Biaxial strain in the (001) plane needed for a chosen volume per atom in Al5InWO12 (P1)

Which biaxial strain in the (001) plane brings the volume per atom of Al5InWO12 (P1) to 9.949 Å³? We accept results within 0.004 Å³. Each run is done with UPET at the PET-OMat-S level. Runs can be done at -0.5, 0, +0.5 and +1 % and nowhere else. Any answer has to come from one of these settings.

The first run, at 0 %, gives 9.978 Å³. The search stands at a value that is too high. It is known that stretching a crystal usually gives it more volume. Following that, the next setting is -0.5 %. It gives 9.949 Å³. The result falls within the tolerance. The search is done, with two runs in total.